### The density of TaNb3N4 (R-3m) as a function of pressure, with a search for a target value

Using r2SCAN in the unnamed plane-wave code, I searched for the pressure that gives TaNb3N4 (R-3m) a density of 10.14 g/cm³, within 0.01 g/cm³. My calculations cover 0, 2.5, 5 and 7.5 GPa and nothing else.

My first run is at 0 GPa and yields 9.99 g/cm³. The value so far is too low. Since pressure raises the density, I moved to 2.5 GPa, which gave 10.07 g/cm³. From a straight line through the last two points, the target should lie at about 4.7 GPa. The closest setting I can use is 5 GPa, and it gives 10.14 g/cm³. With 10.14 g/cm³ at 5 GPa, the search ends after three runs.